At which biaxial strain in the (0001) plane does the density of CoNi2Si6 (P-3m1) come to 4.854 g/cm³, within 0.020 g/cm³? Calculations with PBE, performed in VASP 6.6.1, are used to answer this. Calculations are available only at the following settings: -4.5, -3, -1.5 and 0 %.

At −4.5 %, the initial run gives 5.158 g/cm³.

At this stage the result is too high. It is known that stretching a crystal usually lowers its density. The search therefore moves to −1.5 %, where the value is 4.959 g/cm³.

From a straight line through the previous two points, the target should be reached at roughly +0.1 %. The next run, at 0 %, gives 4.858 g/cm³.

This is within the tolerance of the target, and the search ends.